The question is which of 11 crystals that contain aluminium has a mean nearest-neighbour distance of 1.9110 Å, within 0.0200 Å. It is answered by calculating the mean nearest-neighbour distance of the candidates one by one, with PET-MAD-S 1.6 in UPET 0.3.1. Each candidate has a known mean atomic mass, and these values are listed in the following table.

\begin{tabular}{lr}
\hline
candidate & mean atomic mass (u) \\
\hline
AlGa5InSb7 (R3m) & 96 \\
AlGa2AsP2 (Cm) & 51 \\
Al2Cu (CdI2 type) & 39 \\
Sc3AlIn2N6 (C2/m) & 40 \\
AlGaInAs3 (Imm2) & 73 \\
AlGa2InSb4 (Pm) & 96 \\
Al7GaP8 (R3m) & 32 \\
Al4GaInN6 (P3m1) & 31 \\
ScAl2P3 (P-6m2) & 32 \\
Al4SnC2 (R3m) & 36 \\
AlGa3AsP3 (R3m) & 50 \\
\hline
\end{tabular}

From earlier results it is known that, for crystals that contain aluminium, the mean nearest-neighbour distance is mostly larger when the mean atomic mass is higher. This rule, which is limited to crystals that contain aluminium, is followed here.

First, Al2Cu is calculated, and a value of 2.5645 Å is found. The value is too high. The next candidate is therefore Al4GaInN6, whose mean atomic mass of 31 u is lower, and 1.9128 Å is found for it. This crystal is therefore the one that was looked for, and the search is complete.